**Strain along [010] under uniaxial stress as a means to set the density of FeCo3Ni3Pt (Pmm2)**

We determine, with PBEsol in VASP 6.6.1, the strain along [010] under uniaxial stress at which FeCo3Ni3Pt (Pmm2) attains a density of 11.105 g/cm³ to within 0.010 g/cm³. Calculations are available only at -2.4, -1.2, 0, +1.2 and +2.4 %.

A first calculation at 0 % yields 11.171 g/cm³. The result so far is too high. Given that stretching a crystal usually lowers its density, +1.2 % is run next and yields 11.102 g/cm³. This satisfies the tolerance, and the search is complete after two runs. Interpolation between the runs places exactly 11.105 g/cm³ at about +1.15 %.